**Selection of crystals of space group C2/m with a given density**

This section looks for a density of 4.4 g/cm³, to within 0.2 g/cm³, among 11 crystals of space group C2/m. The density of each candidate is computed separately with LDA in VASP. Each candidate's mean atomic mass is known beforehand and is given here.

```
candidate   mean atomic mass (u)
Ti4ZnPt                     75.3
Nb6C5                       56.1
Li2CrO3                     19.0
LiCrO2                      22.7
Al5Ga2                      39.2
Ba2TaBiO6                   76.1
Si3GeO8                     23.7
La2Sc2InN5                  55.3
HfNb5N6                     60.6
SnSeS                       76.6
AlGaO3                      28.9
```

Since earlier results for crystals of space group C2/m mostly pair a higher mean atomic mass with a higher density, the candidates are chosen accordingly. The search begins with Nb6C5. Its density is 7.9 g/cm³. This lies above the target. With its lower mean atomic mass of 19.0 u, Li2CrO3 is calculated next and gives 4.0 g/cm³. Joining the last two results by a straight line gives about 22.8 u as the mean atomic mass for the target. LiCrO2, with 22.7 u, is nearest among those left and gives 4.7 g/cm³. After three runs, the search was closed without finding the sought crystal. The results indicate that a match requires mean atomic mass from 19.0 u to 22.7 u. None of the candidates not yet computed lies within these bounds. The best result was 4.7 g/cm³, obtained for LiCrO2.